## Choosing among crystals that contain cadmium by band gap

Using GPAW with HSE06@PBE, we calculate the band gap of 9 crystals that contain cadmium, one at a time, looking for a value of 0.94 eV within 0.03 eV. The crystal structures had been relaxed with r2SCAN before these calculations were carried out. The table below lists the mean atomic mass of each candidate, which is already known.

```
candidate,mean atomic mass (u)
Mg2Cd2HgTe5 (C2),111
Zn3Cd2HgS6 (P1),68
K6ZnCdH10 (I-42m),23
Y2CdS4 (spinel),60
MgZnCdO3 (Cm),42
Cd3TeSe2 (Cmc2_1),104
MgZnCd2Se4 (P1),79
In2CdO4 (spinel),58
Mg3Zn2Cd4Se9 (Cm),76
```

Previous work on crystals that contain cadmium shows that a higher mean atomic mass mostly comes with a smaller band gap, which gives us a sensible order in which to try the candidates. The search begins with Y2CdS4, for which the result is 2.14 eV. Since the value is too high, we try Cd3TeSe2, whose mean atomic mass is higher at 104 u. The result is 0.94 eV. The target of 0.94 eV is met within the tolerance, so this is the crystal we wanted.